Which of 9 crystals that contain aluminium has a Debye temperature of 353 K, within 20 K? We calculate the Debye temperature with PBEsol in VASP 6.6.1, one candidate at a time. The mean atomic mass of each candidate is already known and is listed below.

| candidate | structure | mean atomic mass (u) |
|---|---|---|
| Mg2Al3GaO8 | R-3m | 23.4 |
| SrAl2H2 | P-3m1 | 28.7 |
| AlH3 | R-3c | 7.5 |
| Al3Ga3SbAs3P2 | Cm | 58.2 |
| Al4As3P | Pm-3m | 45.5 |
| Al2Mo | P4/mmm | 50.0 |
| AlInO3 | R3m | 38.0 |
| Al4GaSb3P2 | R3m | 60.5 |
| ZrAlC2 | R-3m | 35.6 |

We can use a trend from earlier results for crystals that contain aluminium: those with a higher mean atomic mass mostly show a lower Debye temperature.

We start with ZrAlC2, which gives 597 K.

The value is too high. Al3Ga3SbAs3P2, whose mean atomic mass is higher at 58.2 u, comes next and gives 365 K.

The result is within the tolerance, so this is the crystal we were looking for.